At which strain along [110] under uniaxial stress does the uniaxial stress of CaTaO3 (cubic perovskite) come to −0.60 GPa, within 0.10 GPa? Calculations with PBEsol in VASP answer this. At present, the runs are limited to -1.5, -0.75, +0.75 and +1.5 %.

Starting at +0.75 % gives a value of 0.64 GPa.

So far the result is too high, and more stretching needs more tensile stress. This points to −0.75 % as the next setting. It gives −0.64 GPa.

This is within the tolerance, so the search ends here.

By interpolation, the setting for exactly −0.60 GPa is about −0.703 %.